Volume per atom of Co2Ni2Si3Ge (Pm) as a function of biaxial strain in the (001) plane

For Co2Ni2Si3Ge (Pm), which biaxial strain in the (001) plane gives a volume per atom of 12.29 Å³? Within 0.01 Å³ is close enough. Calculations with PBE in GPAW will tell. Runs are only possible at -1.5, -1, -0.5 and 0 %.

At -0.5 %, the starting point, the value is 12.35 Å³. The current value is too high. It is known that stretching a crystal usually gives it more volume. This points towards -1.5 %, which gives 12.22 Å³. Fit a straight line to the last two points. It meets the target at about -0.96 %. So the next run is at -1 %, the nearest setting, and gives 12.29 Å³. This meets the target of 12.29 Å³. We stop here.